## Searching over the pressure for a wanted mean nearest-neighbour distance of NiPdRh4S8 (F-43m)

At which pressure does the mean nearest-neighbour distance of NiPdRh4S8 (F-43m) reach 2.281 Å, within 0.002 Å? We answer this with calculations using PBE in Quantum ESPRESSO 7.5. Only a fixed set of settings is available. These are 0, 1.5, 3 and 6 GPa.

The first setting tried is 0 GPa. It yields 2.304 Å.

So far the result is too high. Since pressure usually brings the atoms closer together, we move to 1.5 GPa. The result is 2.292 Å.

Draw a straight line through the last two results. It meets the target near 2.9 GPa. The closest setting we can use is 3 GPa, which gives 2.281 Å.

This value is close enough to the target. No further runs are needed.